At what pressure is the density of Zr2Ni (I4/mcm) equal to 7.89 g/cm³, within 0.02 g/cm³? PBEsol calculations in the unnamed code give the answer. The available settings are 0, 1.5, 3 and 6 GPa, and no others can be run.

A run at 3 GPa yields 7.72 g/cm³.

6 GPa comes next, because pressure raises the density and the value so far is too low. It gives 7.88 g/cm³. 6 GPa gives 7.88 g/cm³. That meets the target, after two runs.